## Finding the biaxial strain in the (0001) plane at which Sc2InN3 (P-3m1) reaches a wanted static permittivity

For Sc2InN3 (P-3m1), we ask which biaxial strain in the (0001) plane gives a static permittivity of 46.95, with a tolerance of 0.70, and answer it with LDA runs in the unnamed plane-wave code. Runs can be performed at 0, +1, +2 and +3 %, but not at any intermediate setting.

A first run at 0 % gives 43.57. The first run used an end setting of the range and gave a value that is too low, so only settings on one side remain. We therefore continue with +2 %, which gives 50.93. A straight line through the last two runs reaches the target at about +0.9 %. The nearest available setting, +1 %, gives 46.72. This matches the target of 46.95 within the tolerance, so the search ends.